This part asks at which strain along a shortest lattice vector under uniaxial stress the maximum zone-centre phonon frequency without LO shift of GeC (single layer) comes to 871.6 cm⁻¹, with a tolerance of 2.0 cm⁻¹. To answer this, calculations were run with PBEsol in GPAW. It should be kept in mind that runs are possible only at -0.8, 0, +0.8 and +1.6 %.

The value at 0 %, the first setting tried, is 866.2 cm⁻¹. Because the result is too low and the direction is not yet known, a second run is made at +0.8 %. This gives 858.5 cm⁻¹. Drawing a straight line through the last two results puts the target at about -0.56 %. The closest available setting is -0.8 %, and there the value is 877.2 cm⁻¹. In the end, no setting meets the tolerance. The target of 871.6 cm⁻¹ is bracketed by the neighbouring settings -0.8 % and 0 %, of which 0 % is closer, giving 866.2 cm⁻¹. If the result changes linearly between them, the target would be reached at about -0.39 %.